Goal of this workflow: among 12 crystals of space group I-4m2, find one whose effective electron mass is within 0.040 mₑ of 0.429 mₑ. The candidates are calculated one at a time in VASP at the mBJ level. We started from structures that had been relaxed with PBEsol. The table below lists the band gap of each candidate, taken from earlier calculations.

```
candidate    band gap (eV)
ZrSi2SnO8             4.49
Al2BAsP2              1.39
Si2SnC3               1.90
ZrHfSiPbO8            3.41
Mg3ZnCd4Te8           2.31
Al5Sb3As2             1.45
Zn4CdS5               3.37
Cd2HgSe3              1.22
LuScP2O8              5.52
SiGeO4                5.05
Zn2HgSe2S             1.65
Al2InSbP2             1.64
```

Among crystals of space group I-4m2, a larger band gap has mostly gone with a larger effective electron mass in earlier results, and the search uses this to choose candidates.

The first candidate is Zn2HgSe2S, and its effective electron mass comes out at 0.173 mₑ.

Since we fell short, the next choice is Si2SnC3, with a larger band gap of 1.90 eV. Its result is 0.328 mₑ.

That is too low, so we move to a crystal with a larger band gap: Mg3ZnCd4Te8, at 2.31 eV. It gives 0.185 mₑ.

This did not go as the rule of thumb suggested: Mg3ZnCd4Te8 took us further from the target, so there is more to it than the band gap. Since we fell short, the next choice is Zn4CdS5, with a larger band gap of 3.37 eV. Its result is 0.282 mₑ.

From the last two results, a linear estimate gives a band gap of about 4.98 eV. SiGeO4, at 5.05 eV, is the closest remaining candidate, and the calculation gives 0.441 mₑ.

The result lies within the tolerance, which makes this crystal the answer.